Problem: which of 13 crystals that contain zinc has a band gap of 3.963 eV, to within 0.100 eV? We calculate the band gap with MS2 in VASP 6.6.1, one candidate at a time. Each crystal structure was first relaxed with PBEsol, and the calculations started from these geometries. The table lists the mean atomic mass of the candidates, which is known in advance.

```
candidate   structure  mean atomic mass (u)
ZnCu6Ge         P-6m2                 64.91
Zn2NCl           P3m1                 45.05
CdZnS2           P3m1                 60.48
ZnCdTe2          P3m1                108.25
MgSc4ZnO8       F-43m                 28.39
MgZn2CdTe4       P3m1                 97.23
Zn2GeSnO6          R3                 41.81
MgZn3S4          P3m1                 43.59
ZnNiCu2        P4/mmm                 62.79
Zn4CdNiAu2       R-3m                103.32
Zn5TeSe2S2        R3m                 67.66
Ba2ZnWO6        Fm-3m                 61.99
ZnPtP2            R3m                 80.60
```

In earlier work on crystals that contain zinc, crystals with a higher mean atomic mass mostly had a smaller band gap. We rely on this trend, within crystals that contain zinc, to pick the next candidate.

1. For Ba2ZnWO6, the first crystal we calculate, the band gap is 3.152 eV.
2. The result is below target, so Zn2NCl, with a lower mean atomic mass of 45.05 u, is next. It gives 0.157 eV.
3. This is a step in the wrong direction: Zn2NCl moved away from the target even though the mean atomic mass suggested otherwise. We carry on. As the value falls short of the target, the next candidate is chosen with a lower mean atomic mass. This is MgSc4ZnO8 (28.39 u), which yields 4.015 eV.

That makes it the crystal we set out to find.